**Selecting from crystals that contain tellurium by minimum direct gap**

We searched 13 crystals that contain tellurium for one with a minimum direct gap of 0.787 eV, to within 0.100 eV. Candidates were calculated one after the other with G0W0@PBE in VASP. The crystal structures used here had been relaxed beforehand with PBE.

The table below lists the mean atomic mass of each candidate, which is already known.

```
candidate      structure  mean atomic mass (u)
NaInTe2           I4/mcm                  98.3
GeSnTe2               Cm                 111.6
La2BeP2Te          P-6m2                  79.4
BeTe            wurtzite                  68.3
ZnTe            wurtzite                  96.5
B2TeS2            I4_1md                  42.7
BeCdHgTe3           P3m1                 117.5
SrLi3InTe4         P-43m                  81.5
Li2Te       antifluorite                  47.2
ZnCdTeSe            P3m1                  96.1
Li2ZrTeO6             R3                  32.9
Zn2TeSe            P-4m2                  84.3
MgZnCdTe3           P3m1                  97.5
```

Among crystals that contain tellurium, a higher mean atomic mass mostly goes with a smaller minimum direct gap, according to earlier results. This guides which candidate to try next.

The first candidate is BeTe, whose minimum direct gap comes out as 3.724 eV.

This is above the target, so we turned to BeCdHgTe3, whose mean atomic mass of 117.5 u is higher. Its result is 0.857 eV.

That matches the target of 0.787 eV, so this is the crystal sought, found after two runs.